The search seeks, among 9 films that contain barium, one with a net spin moment per atom of 0.35 μB to within 0.02 μB, calculating each candidate in turn with PBEsol in VASP.

Earlier calculations provide the density of states near the Fermi level for every candidate, as shown below.

```
candidate	crystal structure	film	DOS within 0.2 eV of the Fermi level (states/eV per atom)
BaMn2AsP(101)	–	7 Å, As at the surface	0.791
Ba3Mn6Sb2P4(101)	–	11 Å, Sb at the surface	0.684
Ba2CoAg2Se2O2(100)	I4/mmm	4.0 Å	0.362
Ba3Mn6As2P4(101)	–	11 Å, As at the surface	0.713
Ba2TiMnSe6(10-10)	P-3m1	18.0 Å	0.329
BaMn2P2(101)	I4/mmm	10.8 Å	0.694
BaNbMnAs2(100)	I-4m2	4.0 Å	0.523
Ba2TiMnSe5S(10-10)	–	12 Å, S at the surface	0.274
BaSrVO4(001)	–	13 Å, Ba at the surface	0.318
```

In earlier results for films that contain barium, those with a higher density of states near the Fermi level mostly showed a larger net spin moment per atom. Candidates are chosen with this in mind.

1. Calculation begins with BaSrVO4(001), whose net spin moment per atom is 0.11 μB.
2. Too low, so the search turns to a higher density of states near the Fermi level, choosing BaNbMnAs2(100) (0.523 states/eV per atom), which gives 0.38 μB.
3. Too high, so the search turns to a lower density of states near the Fermi level, choosing Ba2CoAg2Se2O2(100) (0.362 states/eV per atom), which gives 0.31 μB.

No untried candidate has a density of states near the Fermi level between 0.362 states/eV per atom and 0.523 states/eV per atom, the interval in which the sought crystal is expected to lie according to the results so far and the rule guiding the search. The search therefore closed with BaNbMnAs2(100) as the closest case, at 0.38 μB.